## Selecting from crystals that contain boron by minimum direct gap

Task: among 13 crystals that contain boron, identify one whose minimum direct gap is 3.67 eV to within 0.10 eV. The minimum direct gap is obtained with rVV10 calculations in the unnamed plane-wave code, one crystal at a time.

The candidates and their formation energies, as found in earlier calculations, are given in the table.

```
candidate	structure	formation energy (eV/atom)
AlB2N3	Fmm2	-1.116
AlB2PN2	Amm2	-0.514
AlBAs2	Amm2	0.360
InB2PN2	Amm2	0.009
AlB5P6	P-62m	0.030
AlB2AsN2	Cm	-0.440
AlBN2	P-3m1	-0.518
AlB2As3	Amm2	0.384
ScB2N3	Amm2	-0.882
BN	Fmm2	-1.322
Al2GaB3N6	P-6m2	-0.295
ScB2N3	Fmm2	-1.113
ScBN2	Pmma	-0.903
```

Earlier results suggest that, for crystals that contain boron, a higher formation energy usually comes with a smaller minimum direct gap, so we choose accordingly.

Candidate 1 is BN, with a minimum direct gap of 4.49 eV. Above target, so the next candidate has a higher formation energy. This is ScBN2, at -0.903 eV/atom, giving 1.24 eV. A straight line through the last two results puts the target at a formation energy of about -1.216 eV/atom. Of those left, AlB2N3 is nearest (-1.116 eV/atom) and gives 3.65 eV. That matches the target within the tolerance, and the search is complete after three runs.